I want the biaxial strain in the (11-20) plane at which the band gap of ScGaO3 (P6_3/mmc) reaches 3.085 eV, within 0.020 eV. I calculate it with rev-vdW-DF2 in VASP 6.6.1. Structural relaxation was done separately, with r2SCAN. The available settings are -2.4, -1.2, 0, +1.2 and +2.4 %, and nothing in between.

Starting point 0 %. Result: 2.900 eV. The value is too low, and one run gives no direction. Second run at +2.4 %: 2.674 eV.

From a straight line through the last two runs: about -2.0 %. Next run at -2.4 %, the closest I can use. Result: 3.073 eV. This is close enough to 3.085 eV. The search ends after three runs.